Among 9 crystals of space group Imma, I searched for the one whose mean nearest-neighbour distance is 2.66 Å, with a tolerance of 0.03 Å. I calculated the mean nearest-neighbour distance for each candidate in turn using SevenNet-0 in SevenNet 0.13.0.

Before calculating anything, I listed the known mean atomic mass of every candidate.

\begin{tabular}{lr}
\hline
candidate & mean atomic mass (u) \\
\hline
MgSn2O4 & 46.53 \\
MgZnCu & 51.08 \\
MgAl2O4 & 20.32 \\
YAlSe3 & 70.56 \\
YAlS3 & 42.41 \\
AlFe2O4 & 28.95 \\
LiCuPd & 58.97 \\
YAlO3 & 32.78 \\
ZrVMn & 65.70 \\
\hline
\end{tabular}

For crystals of space group Imma, earlier results suggest that the mean nearest-neighbour distance is mostly larger when the mean atomic mass is higher. I used this rule to pick candidates.

The search started with MgAl2O4, whose mean nearest-neighbour distance turned out to be 1.86 Å.

Because the result was too low, I looked for a higher mean atomic mass and chose LiCuPd at 58.97 u. I got 2.60 Å.

A linear estimate from the last two results pointed to a mean atomic mass of about 62.10 u. I picked ZrVMn, with 65.70 u, as the closest remaining crystal and obtained 2.65 Å.

That meets the target of 2.66 Å within the tolerance, so this is the crystal I wanted, found after three runs.